### Which strain along [001] under uniaxial stress gives SnPbO3 (cubic perovskite) the right uniaxial stress

We want to find the strain along [001] under uniaxial stress at which SnPbO3 (cubic perovskite) has a uniaxial stress of −4.16 GPa, give or take 0.40 GPa. To get there, we run CHGNet 0.3.0 in the chgnet package. Keep in mind that the choices are -2, -1, +1 and +2 %. We can't do a run at any other setting.

Our first run is at −1 %, and it comes out at −1.93 GPa. The value so far is too high, and we know that more stretching needs more tensile stress. That points us to −2 %, which gives −4.12 GPa. This result meets the target within the tolerance, and with two runs made, we're finished.